# Search over biaxial strain in the (001) plane for a chosen volume per atom of SiTe2 (Ibam)

A volume per atom of 34.915 Å³, within 0.100 Å³, is targeted for SiTe2 (Ibam) by varying the biaxial strain in the (001) plane. All runs were made in GPAW 26.7.0 with r2SCAN+D3(BJ). Calculations can be carried out at -1.5, -0.75, 0, +0.75 and +1.5 % only.

At 0 %, a value of 34.347 Å³ is obtained. The value so far is too low. Since stretching a crystal usually gives it more volume, the next run uses +1.5 %, which gives 35.363 Å³. From a straight line through the two most recent results, the target should be met near +0.84 %. The run was made at +0.75 %, the nearest possible setting, giving 34.853 Å³. The result is close enough to the target of 34.915 Å³, and three runs were needed in total.